## Screening crystals of space group C2/m that contain carbon by formation energy

Which of 11 crystals of space group C2/m that contain carbon gives a formation energy of -0.87 eV/atom? We accept results within 0.03 eV/atom. Calculations use LDA in SIESTA, one candidate at a time.

For each candidate, the mean nearest-neighbour distance is known from earlier calculations. The table lists these values.

```
candidate  mean nearest-neighbour distance (Å)
ZrTa2C3                                  2.222
Ta3NbC4                                  2.204
Hf2TiWC4                                 2.186
Nb2CN                                    2.184
Mg2ZnC3N6                                1.473
Hf2TaWC4                                 2.208
Li2C3                                    1.705
Mg2CdC3N6                                1.492
TaNbC2                                   2.207
Hf2CN                                    2.250
MgZn2C3N6                                1.470
```

Earlier results for crystals of space group C2/m that contain carbon show a trend. Those with a larger mean nearest-neighbour distance mostly have a lower formation energy. We use this to guide the choice.

The first candidate is Hf2TaWC4. Its formation energy comes out as -0.76 eV/atom.

Since the value is too high, we look for a larger mean nearest-neighbour distance. Hf2CN has 2.250 Å. It gives -1.81 eV/atom.

Below target. The next choice is ZrTa2C3, with a smaller mean nearest-neighbour distance of 2.222 Å. Its result is -0.86 eV/atom.

This is the crystal the search was after. It took three runs to find it.